**Control of the band gap of Al2AsP (P3m1) by way of the biaxial strain in the (0001) plane**

This search looks for the biaxial strain in the (0001) plane at which the band gap of Al2AsP (P3m1) equals 1.259 eV, with a tolerance of 0.020 eV. The calculations are done with LDA in CP2K. Runs can be performed at 0, +1.2, +2.4 and +3.6 % and at no other settings.

At 0 %, the starting point, the result is 1.670 eV. A value too high at the extreme setting leaves settings on one side only. Of these, +2.4 % comes next. Its result is 1.549 eV. The direction was right and the step too short. At +3.6 %, further on, the value is 1.261 eV. The target was 1.259 eV. This result is within the tolerance, so no further run is needed.